# SiSn3O8 (R-3): setting the volume per atom by changing the strain along [11-20] under uniaxial stress

For SiSn3O8 (R-3), the strain along [11-20] under uniaxial stress is changed until the volume per atom is 10.61 Å³, within 0.01 Å³. All runs are done with vdW-DF-cx in SIESTA 5.4.2. Only the values 0, +1, +2 and +3 % can be sampled in the calculations.

We start at 0 %. The result is 10.46 Å³. The value is too low at this point. We moved to +1 %, since stretching a crystal usually gives it more volume. The new value is 10.51 Å³. From a straight line through the last two points, the target lies at about +3.0 %. The run at +3 % gives 10.61 Å³. This value is close enough to the target. The search is complete after three runs.